We want the share of B replaced by Al at which BN (zinc blende) has a mean nearest-neighbour distance of 1.578 Å, with a tolerance of 0.020 Å. Each run is a revPBE calculation in ABINIT. For this question, the set of allowed settings is fixed: 0, 25, 50, 75 and 100 %.

The first setting tried is 75 %, which gives 1.749 Å. The value is above the target. With only one run we cannot tell which way to move, so we try 25 %. The result is 1.647 Å. The target is not yet reached, but the direction is correct. The next setting is 0 %, which gives 1.570 Å. This is within the tolerance, so the search ends.